The aim is to find, among 15 crystals of three elements, one with a mean nearest-neighbour distance of 2.47 Å (tolerance 0.04 Å). Each candidate is calculated in turn with PBEsol in VASP. Each candidate with its known mean atomic mass:

```
candidate,mean atomic mass (u)
ScNbO4 (P2/c),33.6
SrAlSi (P-6m2),47.6
Nb3RuO8 (R-3),42.3
InCuO2 (P-6m2),52.6
Fe3Co2O5 (R-3m),36.5
Al2Ga3As5 (R3m),63.8
ZrTi3C4 (Pm-3m),35.4
CuAu2Sn (Heusler),144.0
Si3GeC4 (Pmm2),25.6
Pt3SnTe8 (P-3m1),143.7
Si2PN3 (P2_1),21.5
KAsF4 (Pmn2_1),31.7
Mg4GePb (P4/mmm),62.8
LiNi2Sn (Heusler),60.8
Co3NiPd4 (R-3m),82.6
```

The choice is guided by earlier results for crystals of three elements: where the mean atomic mass is higher, the mean nearest-neighbour distance is mostly larger.

For CuAu2Sn, the first candidate, the result is 2.82 Å.

Too high. Next is Pt3SnTe8, with the lower mean atomic mass of 143.7 u, giving 2.73 Å.

Since the value is too high, we pick Al2Ga3As5 with its lower mean atomic mass (63.8 u) and obtain 2.45 Å.

This lies close enough to the target of 2.47 Å, which makes this crystal the answer.